### Candidates among crystals of space group C2/m with a prescribed maximum zone-centre phonon frequency without LO shift

We sought, among 13 crystals of space group C2/m, one with a maximum zone-centre phonon frequency without LO shift of 334.3 cm⁻¹, within 20.0 cm⁻¹. The maximum zone-centre phonon frequency without LO shift was calculated for one candidate at a time, using MACE-MPA-0+D3(BJ) in MACE. For each candidate, the table below lists the bulk modulus from earlier calculations.

```
candidate   bulk modulus (GPa)
LiAsBr4                  15.80
GaAgCl4                  18.53
YSc2N3                  184.17
ZrHf2TiS8                45.88
RbK5I6                   13.30
YTaO4                   148.21
ZrHf2S6                  46.95
Zr3GeO8                 187.70
Na5Br2Cl3                23.24
LaSc4InN6               173.22
LaAlAu2O4               112.75
YAl2Cu3O6               149.67
Zn2GePb2O8               64.11
```

In earlier results for crystals of space group C2/m, those with a higher bulk modulus were mostly found to have a higher maximum zone-centre phonon frequency without LO shift, and the candidates were selected accordingly.

For RbK5I6, the first candidate, the calculated maximum zone-centre phonon frequency without LO shift is 128.5 cm⁻¹. Next, Zn2GePb2O8 was chosen for its higher bulk modulus of 64.11 GPa, since the previous value was too low. It yields 596.2 cm⁻¹. From the last two results, a straight line meets the target at a bulk modulus of roughly 35.66 GPa. Among those left, ZrHf2TiS8 is nearest with 45.88 GPa, and its result is 338.9 cm⁻¹. Accordingly, this is the crystal being sought, found after three runs.